At which share of Cd replaced by Zn does the shear modulus of Cd5SeS4 (Imm2) reach 18 GPa, within 1 GPa? We answer this with PET-MAD-S 1.6 calculations in UPET. Runs are only possible at the settings 20, 60, 80 and 100 %.

We start at 60 % and obtain 25 GPa.

The result lies above the target. To find the direction, a second run at 20 % follows, giving 18 GPa.

This is within the tolerance, so the search ends.